PbSe (rock salt): search over isotropic strain for a target width of the top valence band

Using r2SCAN in the unnamed code, I vary the isotropic strain until the width of the top valence band of PbSe (rock salt) is 3.12 eV to within 0.04 eV. I can only run the calculations at 0, +0.93, +2 and +4.95 %.

Run 1 at 0 %: 3.20 eV. My starting point was already at the end of the range, and the result there was too high. That leaves only one direction to go, so the next run was +2 %, which gave 2.79 eV. The target lies between the results at 0 % and +2 %, so I tried +0.93 %, which lies between them. It gives 3.00 eV. No setting hits the target. 0 % and +0.93 % are neighbours, and 3.12 eV lies between their results, but neither is within tolerance. The closest is 0 % with 3.20 eV. A straight line between the two reaches 3.12 eV at about +0.37 %.